**Selection among crystals that contain gallium by band gap**

To find a crystal with a band gap of 3.30 eV (tolerance 0.10 eV) among 14 crystals that contain gallium, we calculated candidates individually with LDA in GPAW. For the geometries, we relied on an earlier relaxation with r2SCAN. Known values of the mean atomic mass for all candidates are given in the following table.

| candidate | structure | mean atomic mass (u) |
|---|---|---|
| Al5GaSbAs3P2 | Cm | 51 |
| GaInSbAs | Pm | 95 |
| Al2Ga4SbAs3P2 | Cm | 62 |
| Ga2CdS4 | Ama2 | 54 |
| AlGaIn2Se4 | I222 | 80 |
| ScAl3Ga4N8 | Pm | 32 |
| Ga2Pt6Ge | P-6 | 154 |
| Al2GaP2N | Imm2 | 33 |
| Al4Ga2AsP5 | Cm | 40 |
| Ga2In4As3P3 | Cm | 76 |
| Al2GaN3 | C222 | 28 |
| YGaIn4N6 | P3 | 58 |
| Ga4AsPN2 | I-42m | 52 |
| Ga2InSb2As | Cm | 95 |

For crystals that contain gallium, earlier results indicate that the band gap is mostly smaller where the mean atomic mass is higher. This served as a guide in the search. With Ga2Pt6Ge as the first candidate, the band gap is 0.00 eV. Next, Al5GaSbAs3P2 was chosen for its lower mean atomic mass of 51 u, since the previous value was too low. It yields 0.88 eV. With the value below the target, we turned to Al2GaN3, whose mean atomic mass is lower at 28 u, giving 3.30 eV. Accordingly, this is the crystal being sought, found after three runs.